The aim is to find the share of O replaced by S at which the volume per atom of LuYO3 (R32) reaches 20.0 Å³, within 0.5 Å³. This is determined by calculations with MACE-MPA-0 in MACE. Runs are restricted to the settings 0, 50, 83.3 and 100 %.

At 100 %, the first run yields 24.7 Å³. At the limit of the range the value obtained was higher than required. The search therefore moves inward to 50 %, for which the calculation gives 20.1 Å³. This result lies within the tolerance, and the search ended.